At which biaxial strain in the (0001) plane does the volume per atom of WMo2 (CdI2 type) reach 16.488 Å³, within 0.030 Å³? Calculations with r2SCAN in VASP answer this. Only the settings 0, +1.2, +2.4 and +3.6 % are available for calculation.

At 0 %, the calculation returns 15.798 Å³. So far the result is too low, and physics points the way: stretching a crystal usually gives it more volume. The search therefore tries +2.4 % and obtains 16.241 Å³. Drawing a straight line through the two latest points puts the target near +3.7 %. At +3.6 %, the nearest setting we can use, the value is 16.471 Å³. The value falls inside the tolerance around the target, which ends the search after three runs.

Every run mentioned so far appears in the table below, listed in the order it took place.

```
strain (%)  volume per atom (Å³)
0                         15.798
2.4                       16.241
3.6                       16.471
```